The question here is at which biaxial strain in the (11-20) plane the density of ZnTe (wurtzite) reaches 5.74 g/cm³, within 0.02 g/cm³. Calculations with Stillinger-Weber in LAMMPS 22 Jul 2025 are used to answer it. The available settings are limited to -3, -1.5, 0, +1.5 and +3 %, and no runs are possible between or beyond them.

The search begins at 0 %. The result is 5.64 g/cm³. So far the result is too low. It is known that stretching a crystal usually lowers its density, and this points to -3 % as the next setting. That run gives 5.84 g/cm³.

A straight line through the last two runs reaches the target at about -1.5 %. The nearest available setting is -1.5 %, which gives 5.74 g/cm³. That result is close enough to 5.74 g/cm³, and the search stops.